At what strain along [001] under uniaxial stress does the volume per atom of SiGe (Pm) come to 21.161 Å³, within 0.020 Å³? Calculations with Tersoff in LAMMPS provide the answer. I could run the calculations only at the following settings: -3, -2, -1 and 0 %.

The first run, at 0 %, gave 21.275 Å³. The last result was too high, and because stretching a crystal usually gives it more volume, the following run used -1 %. It returned 21.159 Å³. With this value inside the tolerance, I ended the search, having made two runs. Between the runs, the value of 21.161 Å³ would be met exactly at roughly -0.98 %.